### A crystal with a set mean nearest-neighbour distance among crystals that contain iron

The aim is to find, among 17 crystals that contain iron, one with a mean nearest-neighbour distance of 2.4973 Å, within 0.0300 Å. Candidates are calculated one by one with PBE in GPAW 26.7.0. The candidates and their known mean atomic masses:

```
candidate    structure  mean atomic mass (u)
Fe5Co3Pt2       P4/mmm                    85
Fe3Au3O8           R32                    63
Fe2NiPtB2         Fmm2                    65
MnFe2CoNi8        P4mm                    58
Sr2NbFeO6       P4/mmm                    42
CrFeS2           P-3m1                    43
Fe2PdRh         P4/mmm                    80
Fe3Sn       Cu3Au type                    72
KFe2As2         I4/mmm                    60
AlFe3            Fm-3m                    49
TaFe3            Fm-3m                    87
MnAl2Fe         P4/mmm                    41
FeGe         NiAs type                    64
LaFeSO2         P4/mmm                    52
YFeNi4N8         F-43m                    35
Fe2CoNi           Cmcm                    57
CdFe2Hg        Heusler                   106
```

The choice draws on earlier results for crystals that contain iron: there, a higher mean atomic mass usually comes with a larger mean nearest-neighbour distance.

First calculated is TaFe3: 2.5599 Å.

Since the result lies above the target, Fe2PdRh comes next, with a lower mean atomic mass of 80 u. Its value is 2.6488 Å.

Contrary to the rule, the result for Fe2PdRh is further from the target. Other factors besides the mean atomic mass play a part, and the search proceeds. A lower mean atomic mass should lower the result, so Fe3Sn (72 u) follows and gives 2.6978 Å.

For Fe3Sn, the result moved away from the target. The mean atomic mass is only a rough guide, and another candidate comes next. Since the result lies above the target, Fe2CoNi comes next, with a lower mean atomic mass of 57 u. Its value is 2.4288 Å.

By a linear estimate from the last two results, the target lies near a mean atomic mass of 61 u. The closest candidate left is KFe2As2 (60 u), which yields 2.5623 Å.

A lower mean atomic mass should lower the result, so MnFe2CoNi8 (58 u) follows and gives 2.4988 Å.

That matches the target of 2.4973 Å, so this is the crystal sought. The search ends after six runs.